## Finding the right pressure for the lattice parameter a of Na2PdC2 (P-3m1)

The goal is to find the pressure at which the lattice parameter a of Na2PdC2 (P-3m1) comes to 4.212 Å, give or take 0.020 Å. The tool for this is rSCAN, run in GPAW. Runs were possible at a fixed set of values, namely 0, 2.5, 5 and 10 GPa.

A first run at 10 GPa returns 4.071 Å. A known effect guides the next step: pressure usually shortens the lattice parameters. The value so far is too low. So the search moves to 5 GPa. That run gives 4.215 Å. This result is close enough to the target of 4.212 Å. The search is over after two runs.